### A screen of crystals of three elements by formation energy

Which of 12 crystals of three elements has a formation energy of -1.826 eV/atom, within 0.100 eV/atom? The formation energy is calculated with revPBE in SIESTA 5.4.2, one candidate at a time.

The table below lists the mean nearest-neighbour distance of each candidate, taken from earlier calculations.

```
candidate  structure  mean nearest-neighbour distance (Å)
Al3NiPt         P3m1                                 2.50
Al3Sb2As        Imm2                                 2.58
Mg6TeS5         P3m1                                 2.52
Al2PN          P-4m2                                 2.09
AuPdSn8         C222                                 2.88
TiWC2         P4/mmm                                 2.17
Ga3InO6           R3                                 2.00
YGaN2           P3m1                                 2.07
TaVO4           Cmmm                                 2.01
Hf3TiO8        I-42m                                 1.99
ScTaO4        Cmc2_1                                 1.97
CoNi4Si10       R-3m                                 2.35
```

Within crystals of three elements, the formation energy has mostly been higher where the mean nearest-neighbour distance is larger, according to earlier results. This rule, limited to crystals of three elements, steers the choice of candidates.

For TaVO4, the first candidate, the calculated formation energy is -2.580 eV/atom. Because this is too low, we try TiWC2, which has a larger mean nearest-neighbour distance (2.17 Å), and obtain -0.487 eV/atom. A linear estimate from the last two results places the target near a mean nearest-neighbour distance of 2.07 Å. The closest remaining candidate is YGaN2, at 2.07 Å. It gives -0.876 eV/atom. The search stops here without a result. Applied to the results so far, the rule used in this search narrows the mean nearest-neighbour distance of the wanted crystal to the interval from 2.01 Å to 2.07 Å. No untried candidate lies in that interval. The closest computed value is -2.580 eV/atom, which is that of TaVO4.